The aim is to find, among 15 crystals of space group R3m, a crystal whose minimum direct gap is 2.07 eV within 0.10 eV. We calculate one candidate after another, using HSE06@PBE in GPAW. Before these calculations, the structures were relaxed with a different method, rev-vdW-DF2. For every candidate we already know the mean atomic mass, given in the following table.

```json
[
  {"candidate": "ZnSnTe2", "mean atomic mass (u)": 110},
  {"candidate": "SrSnS3", "mean atomic mass (u)": 61},
  {"candidate": "SiPbSbP", "mean atomic mass (u)": 97},
  {"candidate": "Ga2SeS", "mean atomic mass (u)": 63},
  {"candidate": "SnPbTeS", "mean atomic mass (u)": 121},
  {"candidate": "MgPbSe2", "mean atomic mass (u)": 97},
  {"candidate": "Bi2TeO2", "mean atomic mass (u)": 116},
  {"candidate": "InPO3", "mean atomic mass (u)": 39},
  {"candidate": "As2TeO2", "mean atomic mass (u)": 62},
  {"candidate": "WTeS", "mean atomic mass (u)": 114},
  {"candidate": "CdSnSeS", "mean atomic mass (u)": 86},
  {"candidate": "ZnPbSe2", "mean atomic mass (u)": 108},
  {"candidate": "MgPbS2", "mean atomic mass (u)": 74},
  {"candidate": "B2SeC", "mean atomic mass (u)": 28},
  {"candidate": "LaAgNCl", "mean atomic mass (u)": 74}
]
```

For crystals of space group R3m, earlier results suggest that the minimum direct gap is mostly smaller where the mean atomic mass is higher. We let this guide the search. SiPbSbP goes first, with a minimum direct gap of 1.71 eV. That is too low, so next comes a crystal with a lower mean atomic mass: CdSnSeS, whose mean atomic mass is 86 u. It gives 0.82 eV. CdSnSeS takes us further from the target, which the rule of thumb does not predict. The mean atomic mass alone does not decide the outcome, so the search goes on. To bring the result up, we choose SrSnS3, whose mean atomic mass is lower at 61 u. The calculation gives 1.01 eV. To bring the result up, we choose B2SeC, whose mean atomic mass is lower at 28 u. The calculation gives 3.94 eV. A straight line through the last two results puts the target at a mean atomic mass of about 49 u. Of the candidates left, InPO3 comes nearest (39 u), and it gives 2.13 eV. So this is the crystal in question, and no further candidates need to be checked.